Films with (11-20) faces that contain antimony with a desired surface energy

Using SIESTA with LDA, we screen 8 films with (11-20) faces that contain antimony one by one for a surface energy of 0.42 J/m² within 0.01 J/m². Previously calculated mean nearest-neighbour distances of the candidates are given below.

| candidate | crystal structure | film | mean nearest-neighbour distance (Å) |
|---|---|---|---|
| GeSnSb2(11-20) | R3m | 4.8 Å | 2.805 |
| ZnSnSb2(11-20) | R3m | 6.7 Å | 2.686 |
| VGe2Sb(11-20) | R3m | 5.5 Å | 2.502 |
| InSb(11-20) | wurtzite | 6.9 Å | 2.801 |
| CaZn2Sb2(11-20) | P-3m1 | 4.4 Å | 2.709 |
| GaInBiSb(11-20) | R3m | 9.1 Å | 2.718 |
| ZnSiSb2(11-20) | P3m1 | 8.6 Å | 2.555 |
| GaInSb2(11-20) | P3m1 | 8.9 Å | 2.670 |

Earlier results show that films with (11-20) faces that contain antimony with a larger mean nearest-neighbour distance mostly have a lower surface energy. The selection follows this trend.

The first candidate, InSb(11-20), gives 0.51 J/m². Since the value lies above the target, we turn to GeSnSb2(11-20), whose mean nearest-neighbour distance is larger at 2.805 Å. It gives 0.42 J/m². This crystal is the one sought, and the search ends.